Among 11 crystals of space group R3, we look for one with an estimated Vickers hardness within 0.5 GPa of 7.8 GPa. Calculations with PET-OMAD-S in UPET are run for one candidate at a time. The table below lists the volume per atom of every candidate, taken from earlier calculations.

| candidate | volume per atom (Å³) |
|---|---|
| Ga7Sb3As4 | 25.026 |
| Si3Sn3N8 | 12.162 |
| Si13Sn | 20.844 |
| Ga7Sb3P4 | 23.233 |
| Ga7Sb3AsP3 | 23.662 |
| Si5GeSnC5 | 12.602 |
| Si3Ge3N8 | 10.436 |
| Al5InAsP5 | 21.587 |
| AlGa7Sb2As6 | 22.096 |
| Al2Ga3InN6 | 11.673 |
| Si13C | 18.199 |

For crystals of space group R3, earlier results show that volume per atom and estimated Vickers hardness mostly move in opposite directions: a larger volume per atom usually means a lower estimated Vickers hardness. The choice follows from this. The search starts with Si5GeSnC5, which gives 17.3 GPa. To bring the value down, we pick a crystal whose volume per atom is larger: Ga7Sb3AsP3, at 23.662 Å³. The result is 5.5 GPa. From a straight line through the two latest results, we expect the target near a volume per atom of 21.506 Å³. The nearest remaining candidate is Al5InAsP5, with 21.587 Å³, which gives 5.7 GPa. The result is below the target. We therefore turn to a crystal with a smaller volume per atom, namely Si13C (18.199 Å³), and obtain 9.0 GPa. A linear estimate based on the last two results points to a volume per atom of about 19.431 Å³. We take Si13Sn, whose volume per atom of 20.844 Å³ is closest among those left, and get 6.9 GPa. To summarize the outcome: the wanted crystal should have a volume per atom between 18.199 Å³ and 20.844 Å³, judging by the results and by the rule used throughout. None of the untried candidates lies there, so the search stops without a match. For reference, the closest value is 6.9 GPa, found for Si13Sn.